Picking out one of the crystals of four elements with a given formation energy

We have 12 crystals of four elements and want the one whose formation energy is -3.17 eV/atom, within 0.10 eV/atom. Each candidate gets its own SevenNet-l3i5 calculation in SevenNet 0.13.0, one after another.

The earlier calculations give us the mean nearest-neighbour distance of every candidate, as the table shows:

| candidate | mean nearest-neighbour distance (Å) |
|---|---|
| LaY2H6F3 (R-3m) | 2.1848 |
| NbW3Si6Ge2 (C2/m) | 2.6433 |
| Zn3CdSO3 (Pm) | 2.0641 |
| Li6AsPO8 (P23) | 1.7980 |
| Li2TaNbO6 (Fm-3m) | 2.1470 |
| YScAl2O6 (I-42m) | 1.9556 |
| MgZn2Cd3Te6 (P31m) | 2.7618 |
| ScV2BrN2 (P-6m2) | 2.1403 |
| YAlGa4N6 (Cm) | 1.9560 |
| Ba2SrTi3O9 (P-3m1) | 2.1650 |
| ZrHfMn2Si2 (P-62m) | 2.5332 |
| Li4ZrS3O (Cmc2_1) | 2.1821 |

We lean on earlier results for crystals of four elements here, which show that those with a larger mean nearest-neighbour distance mostly also have a higher formation energy.

1. The first candidate is NbW3Si6Ge2, with a formation energy of -0.29 eV/atom.
2. The value lies above the target. A crystal with a smaller mean nearest-neighbour distance should help, so YScAl2O6 (1.9556 Å) is next, giving -3.17 eV/atom.

This is the one we wanted, and the search ends after two runs.